**Mean nearest-neighbour distance of W2Se3S (single layer) as a function of strain along the line at right angles to a shortest lattice vector under uniaxial stress**

We want the strain along the line at right angles to a shortest lattice vector under uniaxial stress that brings the mean nearest-neighbour distance of W2Se3S (single layer) to 2.475 Å. A deviation of up to 0.001 Å is accepted. The runs use GFN1-xTB, in tblite. Calculations can be run at -0.8, 0, +0.8 and +1.6 %, and at no other setting.

We start at 0 %. The result is 2.470 Å. The result so far is too low. Physics gives a guide here: stretching a crystal usually moves its atoms apart. Following it, we choose +0.8 % and obtain 2.473 Å. From the last two runs, a linear estimate gives roughly +1.33 %. The closest setting we can use is +1.6 %. There the value is 2.475 Å. That is close enough to 2.475 Å. The search stops after three runs.